To determine at which pressure the band gap of GaBN2 (Pmm2) comes to 2.782 eV (within 0.007 eV), we performed a series of r2SCAN+rVV10 calculations with VASP. Runs can be carried out only at 0, 1.5, 3 and 4.5 GPa, with no intermediate settings.

The search starts at 1.5 GPa with a result of 2.707 eV. As the value falls short of the target and one run alone gives no indication of direction, we tried 3 GPa next and obtained 2.763 eV.

This moves toward the target without reaching it, and the next run, further on at 4.5 GPa, yields 2.785 eV. With this result inside the tolerance, the search stops, having taken three runs in total. Interpolated between the runs, the setting giving precisely 2.782 eV lies at about 4.30 GPa.